**Search among films that contain tellurium for a target electron affinity**

Which of 16 films that contain tellurium has an electron affinity of 3.11 eV, within 0.06 eV? The electron affinity is calculated with HSE06 in the unnamed plane-wave code, one candidate at a time.

Each candidate has a band gap from earlier calculations. These are listed below.

```
candidate           crystal structure    film  band gap (eV)
Zn2BeTeSe2(11-20)                P3m1   4.0 Å          3.619
Sr5TeSe4(100)                    I4/m   5.0 Å          3.204
ZnInAsTe(11-20)                   R3m   6.4 Å          1.411
MgTe(11-20)                 NiAs type  12.5 Å          2.377
Al2CuAgTe4(100)                 I-42m  12.1 Å          1.383
HgZnTe2(110)                    I-42d  13.4 Å          1.590
Cd4HgTe4Se(100)                  Imm2   6.8 Å          2.038
MgZnTe2(110)                    I-42d  15.5 Å          2.887
Zn2Cd3Te3S2(11-20)                R3m   4.3 Å          3.059
ZnBeTe2(110)                    I-42d   6.2 Å          2.246
Ag2SiTe3(010)                  Cmc2_1   7.6 Å          1.851
ZnTe(11-20)                    P6_422   9.2 Å          1.310
MgHgTe2(110)                    I-42d   6.8 Å          2.243
Mg2CdHgTe4(11-20)                P3m1  11.4 Å          2.128
Pb5Te3Se2(11-20)                 R-3m   6.7 Å          0.547
Ag2GeTeS2(100)                   Imm2   4.1 Å          2.385
```

The choice of the next candidate follows a trend from earlier results for films that contain tellurium: where the band gap is larger, the electron affinity is mostly smaller.

The calculation for ZnBeTe2(110) comes first and yields 3.63 eV. Above target, so the next candidate is MgZnTe2(110), with a larger band gap of 2.887 eV. It gives 3.13 eV. The crystal meets the criterion, so no further candidate is needed. Total: two runs.